Our target is a volume per atom of 13.08 Å³, with a tolerance of 0.10 Å³. The candidates are 13 crystals that contain platinum. We compute their volumes per atom one by one with EAM in LAMMPS.

The mean atomic mass of each candidate is already known. It is listed below.

<table>
<tr><th>candidate</th><th>structure</th><th>mean atomic mass (u)</th></tr>
<tr><td>Ni2PdPt</td><td>Pmmm</td><td>104.7</td></tr>
<tr><td>Fe3Pd2Pt</td><td>P4/mmm</td><td>95.9</td></tr>
<tr><td>AgPt</td><td>CsCl type</td><td>151.5</td></tr>
<tr><td>Fe2Ni2Pt</td><td>R-3m</td><td>84.8</td></tr>
<tr><td>Co2NiPt</td><td>P4/mmm</td><td>92.9</td></tr>
<tr><td>CuPt2</td><td>CdI2 type</td><td>151.2</td></tr>
<tr><td>Ni2Pt</td><td>CdI2 type</td><td>104.2</td></tr>
<tr><td>FePt</td><td>R-3m</td><td>125.5</td></tr>
<tr><td>PdPt</td><td>Imma</td><td>150.8</td></tr>
<tr><td>Fe3Ni4Pt</td><td>R-3m</td><td>74.7</td></tr>
<tr><td>Fe4Ni2PdPt</td><td>P4/mmm</td><td>80.3</td></tr>
<tr><td>Co2Cu2Pt</td><td>R3m</td><td>88.0</td></tr>
<tr><td>PdPt</td><td>I4_1/amd</td><td>150.8</td></tr>
</table>

We can use a trend found in earlier results for crystals that contain platinum. In these crystals, the volume per atom is mostly larger where the mean atomic mass is higher. That guides our choice.

The search begins with Fe3Ni4Pt, which gives 11.28 Å³. Too low. Next comes Ni2PdPt, with a higher mean atomic mass of 104.7 u. It yields 12.77 Å³. The last result lies below the target. We pick FePt, since its mean atomic mass of 125.5 u is higher. Its result is 13.14 Å³. This is within the tolerance. So this crystal is the one we were looking for.